The density of Zr2Ti4NbN7 (R-3m) is to reach 6.68 g/cm³, within 0.01 g/cm³, by choice of the pressure. Runs use LDA in SIESTA 5.4.2. Calculations can be run at 0, 3, 6 and 12 GPa only.

Starting at 3 GPa gives 6.74 g/cm³.

So far the result is too high, and because pressure raises the density, the search moves to 0 GPa: 6.68 g/cm³. This meets the target within the tolerance. The search ends after two runs.